Matching a required minimum direct gap within a set of crystals that contain barium

Among 11 crystals that contain barium, one is sought whose minimum direct gap equals 3.2 eV within 0.1 eV. The candidates are calculated one after the other with HSE06 in VASP. The table below lists the mean atomic mass of each candidate, which is already known.

| candidate | structure | mean atomic mass (u) |
|---|---|---|
| Ba3CdO4 | Amm2 | 73.5 |
| Ba2Ca2BiSbS | I4mm | 102.5 |
| BaAgP | P6_3/mmc | 92.1 |
| Ba2ZrTiO6 | P4mm | 51.0 |
| BaSrTe2 | R-3m | 120.0 |
| BaSnO3 | cubic perovskite | 60.8 |
| Ba2GaIn3O8 | P3 | 58.3 |
| BaSrSnO4 | Cmc2_1 | 58.2 |
| Ba2TiPbO6 | Fm-3m | 62.6 |
| Ba4BiPO | I4mm | 115.0 |
| BaSrPb2O6 | Imm2 | 73.5 |

The choice is guided by earlier results for crystals that contain barium: where the mean atomic mass is higher, the minimum direct gap mostly takes a smaller value.

Starting with BaSrTe2, the calculated minimum direct gap is 3.0 eV. The result lies below the target. The next choice is therefore Ba4BiPO, whose mean atomic mass of 115.0 u is lower. Its result is 1.1 eV. Against the rule of thumb, the result for Ba4BiPO lies further from the target. Evidently the mean atomic mass does not account for everything, and the search goes on. As the value falls short of the target, the next candidate should have a lower mean atomic mass. This is Ba3CdO4, at 73.5 u, which gives 1.6 eV. To raise the result, the search moves to a lower mean atomic mass: Ba2ZrTiO6, with 51.0 u, gives 4.0 eV. A straight line through the last two results puts the target at a mean atomic mass of about 58.5 u. Of the crystals left, Ba2GaIn3O8 comes nearest, with 58.3 u. It gives 3.2 eV. This crystal is therefore the one sought, and the search ends.